Matching a target defect formation energy within gallium vacancies in crystals that contain phosphorus

We calculate the defect formation energy of 14 gallium vacancies in crystals that contain phosphorus one by one with PBE in VASP until one reaches 3.61 eV within 0.10 eV. The candidates and their outward shifts of the neighbours, known from earlier calculations, appear in the table.

<table>
<tr><th>candidate</th><th>crystal structure</th><th>defect</th><th>mean outward shift of neighbours (Å)</th></tr>
<tr><td>Ga4SbAs2P</td><td>P3m1</td><td>Ga vacancy (next to 1 As and 3 Sb), cell of 31 atoms</td><td>-0.338</td></tr>
<tr><td>Ga4AsPN2</td><td>P3m1</td><td>Ga vacancy (next to 3 As and 1 P), cell of 31 atoms</td><td>-0.329</td></tr>
<tr><td>Ga6SbAs2P3</td><td>P3m1</td><td>Ga vacancy (next to 4 P), cell of 35 atoms</td><td>-0.087</td></tr>
<tr><td>Ga4AsP3</td><td>P-43m</td><td>Ga vacancy, cell of 31 atoms</td><td>-0.120</td></tr>
<tr><td>AlGa2As2P</td><td>I-4m2</td><td>Ga vacancy, cell of 29 atoms</td><td>-0.159</td></tr>
<tr><td>GaIn2As2P</td><td>Cm</td><td>Ga vacancy (next to 4 As), cell of 23 atoms</td><td>-0.160</td></tr>
<tr><td>GaBP2</td><td>R3m</td><td>Ga vacancy, +1% biaxial strain in the (0001) plane, cell of 27 atoms</td><td>-0.287</td></tr>
<tr><td>Ga3PO7</td><td>R3m</td><td>Ga vacancy, cell of 32 atoms</td><td>0.065</td></tr>
<tr><td>Al2Ga4Sb3P3</td><td>P-4m2</td><td>Ga vacancy (site 1 of 2), cell of 23 atoms</td><td>-0.351</td></tr>
<tr><td>AlGa3AsP3</td><td>R3m</td><td>Ga vacancy (site 3 of 3), cell of 31 atoms</td><td>-0.042</td></tr>
<tr><td>GaInAsP</td><td>R3m</td><td>Ga vacancy, cell of 27 atoms</td><td>-0.203</td></tr>
<tr><td>Ga4PN3</td><td>P3m1</td><td>Ga vacancy (site 2 of 4), cell of 31 atoms</td><td>0.161</td></tr>
<tr><td>Al3GaAsP3</td><td>Pmm2</td><td>Ga vacancy, cell of 31 atoms</td><td>-0.015</td></tr>
<tr><td>AlGa2In3P6</td><td>P3m1</td><td>Ga vacancy (site 1 of 2), cell of 35 atoms</td><td>-0.001</td></tr>
</table>

Among gallium vacancies in crystals that contain phosphorus, a larger outward shift of the neighbours mostly goes with a higher defect formation energy, according to earlier results. The search uses this to pick candidates.

We start with the Ga vacancy in Al3GaAsP3, which gives 4.48 eV.

The last value lies above the target, so the next candidate needs a smaller outward shift of the neighbours. We choose the Ga vacancy in Ga6SbAs2P3 (-0.087 Å), which gives 3.62 eV.

The result identifies this crystal as the one sought, which completes the search.